### A worked search: Young's modulus across crystals that contain barium

We have 9 crystals that contain barium and want one whose Young's modulus is 67.9 GPa, give or take 8.0 GPa. The Young's modulus is calculated with VASP 6.6.1 at the PBEsol level, one crystal at a time.

Earlier calculations provide the following values of the formation energy for the candidates.

```
candidate	structure	formation energy (eV/atom)
Ba2AuP	Heusler	-0.89
BaAl2C2	P-3m1	-0.02
BaAlGa	P-6m2	-0.35
BaSr3O4	Pm-3m	-2.75
Ba2TiMnO6	Fm-3m	-2.80
Ba2NbO4	I4/mmm	-2.91
Ba2TiSnO6	P4mm	-2.77
BaPbH6	R-3m	0.14
BaCa2Sb2	P-3m1	-1.06
```

Earlier results for crystals that contain barium show that those with a higher formation energy mostly have a lower Young's modulus. We use this to guide our choice.

Our first calculation is for Ba2TiMnO6, and it gives 287.3 GPa. Since the value is too high, we look for a higher formation energy. BaPbH6 has 0.14 eV/atom, and its result is 32.2 GPa. Using a linear estimate from the last two results, the target should lie at a formation energy of about −0.27 eV/atom. The nearest candidate left is BaAlGa, at −0.35 eV/atom, which gives 63.3 GPa. That is close enough to the target of 67.9 GPa, so the search ends with this crystal.